Finding the strain along [110] under uniaxial stress for a target volume per atom in SiSn3 (P-4m2)

This search concerns SiSn3 (P-4m2) and its volume per atom. The target is 30.39 Å³, with a tolerance of 0.01 Å³. The setting to vary is the strain along [110] under uniaxial stress, and the runs use PBEsol+D3(BJ) in SIESTA. The available settings are limited to -0.8, 0, +0.8 and +1.6 %.

The first setting tried is 0 %. The calculation gives 30.31 Å³. At this point the value is too low. The relevant fact is that stretching a crystal usually gives it more volume. This points to +1.6 % as the next setting. The run gives 30.48 Å³.

Drawing a straight line through the last two results gives about +0.75 % for the target. The nearest setting available is +0.8 %. It yields 30.39 Å³. This value is close enough to 30.39 Å³. The search ends after three runs.